Calculations with LDA in VASP determine the biaxial strain in the (100) plane at which CoNiCuPt (Pmmm) has a density of 13.64 g/cm³, to within 0.02 g/cm³. The available settings are limited to -1.5, -0.75, 0, +0.75 and +1.5 %.

Run 1 at 0 % yields 13.47 g/cm³. Current result: too low. Because stretching a crystal usually lowers its density, the search moves to −0.75 %. Result: 13.55 g/cm³. A straight line through the last two runs reaches the target at about −1.59 %. The nearest available setting, −1.5 %, gives 13.63 g/cm³. This meets the target of 13.64 g/cm³ within tolerance, so no further runs are needed.